**Dependence of the density of states near the Fermi level of Hf4Mo2BN (P-3m1) on pressure**

For Hf4Mo2BN (P-3m1), the pressure that gives a density of states near the Fermi level of 0.803 states/eV per atom within 0.010 states/eV per atom is determined with PBE, using CP2K 2026.2. Only the settings 0, 4, 8 and 16 GPa are available for runs.

At 0 GPa, a value of 0.923 states/eV per atom is obtained in the first run. The first run was made at one end of the available settings, and its value was too high. Only settings on one side remain, so 8 GPa was run next. It gave 0.842 states/eV per atom. The direction of the last step was correct, though not sufficient. At 16 GPa, further along, 0.774 states/eV per atom is obtained. 0.803 states/eV per atom is bracketed by the results for 8 GPa and 16 GPa, two neighbouring settings, but neither result is within the tolerance, so no setting is found. The nearest result, 0.774 states/eV per atom, was obtained for 16 GPa. Interpolation along a straight line between the two gives about 12.6 GPa.